## Mean nearest-neighbour distance across crystals that contain carbon

This page tracks a search among 13 crystals that contain carbon. The goal is a mean nearest-neighbour distance of 2.363 Å, give or take 0.007 Å. Candidates are calculated one by one with RPBE in VASP 6.6.1.

Known values of mean atomic mass for the candidates:

| candidate | structure | mean atomic mass (u) |
|---|---|---|
| TaNbC2 | P-6m2 | 74.47 |
| Si6GeC | R3 | 31.64 |
| TaNbC2 | P-6 | 74.47 |
| NbWC2 | P4/mmm | 75.19 |
| VWCS | R3m | 69.71 |
| Ti2GeC | P6_3/mmc | 45.09 |
| NbC | Cmcm | 52.46 |
| TaVC2 | P-6m2 | 63.98 |
| LuYIr6C4 | P6/mmm | 122.10 |
| TiMoC | R3m | 51.94 |
| WC | rock salt | 97.93 |
| VGaC2 | P6_3mc | 36.17 |
| VWPC | R3m | 69.44 |

Among crystals that contain carbon, a higher mean atomic mass mostly goes with a larger mean nearest-neighbour distance. This comes from earlier results. It helps us pick the next candidate.

The search begins with TaNbC2 (P-6m2), which gives 2.249 Å. This is too low. So we pick a crystal with a higher mean atomic mass: WC, at 97.93 u. It gives 2.197 Å. Against expectation, WC lands further from the target. Other factors besides the mean atomic mass play a role. Since the value is too low, we look for a higher mean atomic mass. LuYIr6C4 has 122.10 u. It gives 2.365 Å. This crystal meets the target of 2.363 Å within the tolerance. We stop here, after three runs.